Which of these 15 sheets that contain sulfur has a minimum direct gap of 1.9 eV, to within 0.1 eV? We work through them one at a time with optB88-vdW in CP2K.

The table below lists the mean nearest-neighbour distance of each candidate, taken from earlier calculations.

```
candidate                     form  mean nearest-neighbour distance (Å)
Sb2S3                     3 layers                               2.7656
WS2          turned 180°, S over S                               2.4266
BiSb3S6               single layer                               2.6800
HfPtSe2S2             single layer                               2.4939
ZrHfS4                    3 layers                               2.5546
Ge5Sn3Se5S3           single layer                               2.5938
WMoS4                 single layer                               2.4181
PtS2                  single layer                               2.4114
W2Se3S                    2 layers                               2.4937
Hf3Te2Se3S            single layer                               2.6818
ZrSnS4                single layer                               2.5794
HfS2                      2 layers                               2.5403
PtSeS                     4 layers                               2.4747
MoS2                      3 layers                               2.4326
In2Sb2Te5S            single layer                               2.8663
```

Among sheets that contain sulfur, a larger mean nearest-neighbour distance mostly goes with a smaller minimum direct gap, according to earlier results. This tells us where to look first. We start with MoS2, which gives 1.6 eV. Too low. The next candidate is PtS2, with a smaller mean nearest-neighbour distance of 2.4114 Å, and it gives 1.9 eV. That meets the target of 1.9 eV within the tolerance, and the search stops here.